For NaHO (P2_1/m), the minimum direct gap depends on the strain along [100] under uniaxial stress. The aim is to find the setting that gives 5.68 eV within a tolerance of 0.01 eV, and G0W0@PBE calculations in VASP are used for this. The geometries were taken from an earlier relaxation carried out with PBE. Calculations can be carried out at the following settings only: -3, -2, -1 and 0 %.

The search is begun at 0 %, where 5.63 eV is found. At the first setting, which lies at one end of those available, the value is too low. It follows that the next candidate is -1 %. This run gives 5.66 eV. From a linear estimate based on the last two results, the target should be reached near -1.7 %. The run is therefore made at -2 %, the closest setting available, and 5.69 eV is obtained. The result agrees with the target within the tolerance, so the search is stopped after three runs.

In the table that follows, the runs are reproduced in the sequence in which they were carried out.

\begin{tabular}{lr}
\hline
strain (\%) & minimum direct gap (eV) \\
\hline
0 & 5.63 \\
-1 & 5.66 \\
-2 & 5.69 \\
\hline
\end{tabular}